Among 11 crystals of space group P3m1 that contain nitrogen, the workflow seeks one with an elastic constant C44 within 4.00 GPa of 49.93 GPa, calculating the elastic constant C44 with SevenNet-0 in SevenNet for one candidate at a time. The following formation energies come from earlier calculations on the candidates.

```
candidate,formation energy (eV/atom)
ScAlN2,-1.49
B2PN,-0.31
ZrHfNbN3,-1.49
ZrHfVN3,-1.46
YScAl2In2N6,-0.80
ZrHfTiN3,-1.75
AlB3As2N2,-0.21
Y3AlIn2N6,-0.90
Ta2VCN2,-0.70
TaNbN2,-0.79
ZrHfTaN3,-1.48
```

Among crystals of space group P3m1 that contain nitrogen, earlier results show that a higher formation energy mostly goes with a lower elastic constant C44. This guides the choice of candidates. The search starts with ZrHfTiN3, whose elastic constant C44 comes out as 146.27 GPa. Next, with a higher formation energy: Ta2VCN2 (-0.70 eV/atom), giving 50.46 GPa. The crystal therefore meets the target 49.93 GPa, which completes the search.